This entry searches 10 crystals that contain phosphorus for one with an effective hole mass of 0.313 mₑ, within 0.008 mₑ. Each candidate is calculated in turn with WC in SIESTA. Before these calculations, all structures had been relaxed with r2SCAN.

The minimum direct gap of each candidate comes from earlier calculations and is collected in the following table.

| candidate | structure | minimum direct gap (eV) |
|---|---|---|
| Al2GaIn2P5 | R3m | 1.1 |
| ZnIn4P4S | R3m | 0.6 |
| Al3Ga3AsP5 | P3m1 | 1.4 |
| Al2In4As5P | P3m1 | 0.3 |
| Sr3P4 | Fdd2 | 1.0 |
| Al2Ga3InP6 | Cm | 1.3 |
| AlIn4P5 | I-4m2 | 1.0 |
| B3As2P | Imm2 | 1.9 |
| Ga5As3P2 | Imm2 | 1.0 |
| AlGa2P3 | Cm | 1.5 |

In earlier results for crystals that contain phosphorus, the ones with a larger minimum direct gap mostly had a larger effective hole mass as well. This serves as a guide for the search. The first candidate is AlIn4P5, and its effective hole mass comes out as 0.175 mₑ. Too low. Moving to a larger minimum direct gap, the next choice is Al2Ga3InP6 (1.3 eV), which yields 0.310 mₑ. So this is the crystal in question, and the search stops after two runs.